Finding the biaxial strain in the (001) plane at which MoGe2 (I4/mmm) reaches a set in-plane stress

For MoGe2 (I4/mmm) I look for the biaxial strain in the (001) plane that brings the in-plane stress to -4.0 GPa, give or take 0.4 GPa, using PBEsol in VASP 6.6.1. My calculations are restricted to -1, -0.5, +0.5 and +1 %, so the answer has to come from those runs.

At +1 % the first run gives 3.9 GPa. More stretching needs more tensile stress. With the current value too high, that points me to +0.5 %, and the run there gives 2.0 GPa. A straight line through the last two runs reaches the target at about -1.08 %. The nearest available setting is -1 %, which gives -4.2 GPa. That is within the tolerance, so I stop here after three runs.

I list the runs above again in the table, in the order in which they were made.

| strain (%) | in-plane stress (GPa) |
|---|---|
| 1 | 3.9 |
| 0.5 | 2.0 |
| -1 | -4.2 |